At what biaxial strain in its plane does SiGe5P6 (single layer) have an electron affinity of 4.26 eV, within 0.02 eV? This is determined by calculation, using PBEsol in GPAW. Only the settings 0, +1.2, +2.4 and +4.8 % are available for calculation.

The initial run was made at 0 % and gave 4.06 eV. Because the first setting was at the edge of the range and its value was too low, the remaining settings all lie in one direction. +1.2 % follows and returns 4.15 eV. Drawing a straight line through the two most recent results puts the target near +2.7 %. At +2.4 %, the closest available setting, the result is 4.26 eV. The value falls within tolerance, which concludes the search after three runs.